**Screening of crystals of space group R3m for a specified lattice thermal conductivity at 300 K**

To determine which of 13 crystals of space group R3m has a lattice thermal conductivity at 300 K of 146.0 W/(m K) (tolerance 2.0 W/(m K)), successive PET-OMAD-S calculations were performed in UPET, one candidate at a time.

For each candidate the mean atomic mass is already available, and the values are listed below.

```
candidate    mean atomic mass (u)
AlGa2In2Sb5                   100
Zn5Te2Se3                      82
AlBSbAs                        59
Ga3In2N5                       51
Si3Ge11                        63
GaInN2                         53
Ga3In2P5                       59
Zn2TeS                         73
Ga2In5As7                      88
InN                            64
GaN                            42
AlGa2In2As5                    77
Ga3In2As2P3                    68
```

In previous work on crystals of space group R3m, crystals with a higher mean atomic mass were found for the most part to have a lower lattice thermal conductivity at 300 K. This observation informed the order in which candidates were examined. The search started with AlGa2In2As5, yielding 12.9 W/(m K). To raise the value, a candidate with a lower mean atomic mass was selected. GaN, with 42 u, gave 145.4 W/(m K). This crystal thus satisfies the target of 146.0 W/(m K) and concludes the search.